Searching crystals of space group Fmm2 for a crystal of given longitudinal speed of sound

Among 11 crystals of space group Fmm2, find one with a longitudinal speed of sound of 5.471 km/s (tolerance 0.100 km/s). Calculations: PBEsol in the unnamed code, one candidate per run. The table gives the mean atomic mass, known beforehand for all candidates.

```
candidate	mean atomic mass (u)
ZrTa2NbSi2	100
Al3Cu2Sn	54
HfTa3Si2	130
Ge3Sn	84
CdAg2GeSe2S2	78
Co2Sn3Pb	114
Ti3MoSi2	49
AlB3As2P2	34
Si3Sn	51
ZrHfTa2Si2	115
CrW3C2N2	82
```

Going by past results for crystals of space group Fmm2, those with a higher mean atomic mass mostly show a lower longitudinal speed of sound, and the candidate is chosen accordingly.

Si3Sn goes first and gives a longitudinal speed of sound of 5.820 km/s.

Since the value is too high, the next candidate is Al3Cu2Sn, whose mean atomic mass is higher (54 u). Result: 5.480 km/s.

That is the one, so no further candidates need to be checked.